## The substitution energy of nitrogen-doped crystals and the search for a target value

The aim is to find, among 11 nitrogen-doped crystals, a crystal whose substitution energy is 4.03 eV within 0.10 eV. Each candidate is calculated in turn with SevenNet-0+D3(BJ) in SevenNet. Earlier calculations supply the change in volume per atom for all candidates, which are listed here.

```
candidate,crystal structure,defect,change in volume (%)
InGaZnO4,R3m,"N-doped, cell of 28 atoms",0.5
Y4ZnP4O,P-43m,"N-doped, cell of 40 atoms",0.5
HfSn3O8,C2/m,"N-doped, cell of 24 atoms",1.1
SnS2,CdI2 type,"N-doped, cell of 27 atoms",-2.5
La5YO9,Cm,"N-doped, cell of 30 atoms",0.6
NaTi2BiO6,C2/m,"N-doped, cell of 30 atoms",-1.5
TiSnSeS3,P3m1,"N-doped, +1.6% biaxial strain in the (0001) plane, cell of 24 atoms",-0.7
GaInTeSe,R3m,"N-doped, +1% biaxial strain in the (0001) plane, cell of 28 atoms",-2.8
Al2SiO5,Pnma,"N-doped, cell of 32 atoms",1.0
PbO2,Pbcn,"N-doped, cell of 24 atoms",0.2
Mg2Zn3O5,C2/m,"N-doped, cell of 30 atoms",0.1
```

Earlier results for nitrogen-doped crystals show that those with a larger change in volume per atom mostly have a higher substitution energy, and this guides the choice. The first candidate is N-doped La5YO9, and its substitution energy comes out as 5.02 eV. That is too high, so a crystal with a smaller change in volume per atom comes next: N-doped TiSnSeS3, with -0.7 %. It gives 2.29 eV. A linear estimate puts the target near a change in volume per atom of 0.1 %, so N-doped Mg2Zn3O5, the nearest remaining at 0.1 %, comes next. The result is 4.10 eV. This crystal meets the target within the tolerance, which ends the search.